### Which of the crystals that contain phosphorus meets a density target

Target density 4.95 g/cm³, tolerance 0.10 g/cm³, among 12 crystals that contain phosphorus. Calculations one candidate at a time, PBE in VASP.

The table gives the known mean atomic mass of each candidate.

```
candidate     structure  mean atomic mass (u)
In3PN2             Cmmm                  67.2
Sn4P               I4/m                 101.2
Sr2CdP3          P6/mmm                  63.4
AlGa2InB4P8          C2                  35.8
Si5P              F-43m                  28.6
Ga4SbP3           P-43m                  61.7
B5P                C2/m                  14.2
Ga3AsP2          P6_3mc                  57.7
NbIn4P3          P6/mmm                  80.6
Sr3P         Cu3Au type                  73.5
Li3NbP2          P6/mmm                  29.3
GaP2              P-4m2                  43.9
```

Earlier results for crystals that contain phosphorus show that a higher mean atomic mass mostly goes with a higher density. This guides the choice of the next candidate.

1. First run on Ga4SbP3: 4.46 g/cm³.
2. A higher mean atomic mass should raise the result. Candidate Sr3P (73.5 u) gives 3.62 g/cm³.
3. The value for Sr3P went the wrong way. The mean atomic mass is evidently not the only factor. Since the value is below the target, Sn4P follows, with its higher mean atomic mass of 101.2 u. It gives 6.58 g/cm³.
4. Linear estimate from the last two results: mean atomic mass about 85.9 u. Closest remaining candidate NbIn4P3 (80.6 u) gives 4.95 g/cm³.

This crystal meets the target within tolerance, found after four runs. End of search.